To find which of 8 crystals of 5 elements reaches a mean nearest-neighbour distance of 2.538 Å to within 0.020 Å, candidates were calculated in turn using MACE-MPA-0 as implemented in MACE.

The table below gives the known mean atomic mass of every candidate.

```
candidate	mean atomic mass (u)
Li2HgSiTeSe3 (P1)	75.9
Sr4Ti2NbSnO12 (I4/mmm)	42.5
LaTiAlGeO6 (F-43m)	38.2
GaCuSiSnO6 (R3)	37.6
Fe2Co2Ni2PdPt (R3m)	81.1
Al2Ga2As2PN (Cm)	48.5
SrZrRuPbO6 (I-4)	58.3
Sr2MgCd3Bi2Sb2 (Cm)	119.8
```

In earlier results for crystals of 5 elements, the mean atomic mass and the mean nearest-neighbour distance mostly rise together, and this relation guided which candidate came next.

A calculation for Sr4Ti2NbSnO12, the first candidate, yields 2.137 Å. The value being too low, the search turns to Li2HgSiTeSe3, which has a higher mean atomic mass (75.9 u). Its calculated value is 2.455 Å. From the last two results, a linear estimate points to a mean atomic mass of about 84.6 u. Among the crystals not yet calculated, Fe2Co2Ni2PdPt lies nearest, at 81.1 u, and gives 2.529 Å. This crystal is therefore the one that was sought, and the search ended there.